Calculations with revPBE in GPAW were used to determine the pressure for which Cs2NaYCl6 (Fm-3m) reaches an effective electron mass of 1.569 mₑ, within 0.010 mₑ. Before the calculations, the structures were relaxed with a different method, r2SCAN. Calculations are available only at 0, 0.5, 1 and 1.5 GPa, so the answer is limited to these settings.

At 1 GPa, the starting point, the result is 1.423 mₑ. That falls short of the target. To learn which way to move, we ran a second calculation at 0.5 GPa, with a result of 1.494 mₑ.

The last two runs, joined by a straight line, suggest roughly -0.03 GPa, and the nearest setting we could use, 0 GPa, yields 1.573 mₑ. This is within the tolerance, which ends the search after three runs.

All of these runs are collected in the following table in the order in which they were carried out.

```
pressure (GPa)	electron mass (mₑ)
1	1.423
0.5	1.494
0	1.573
```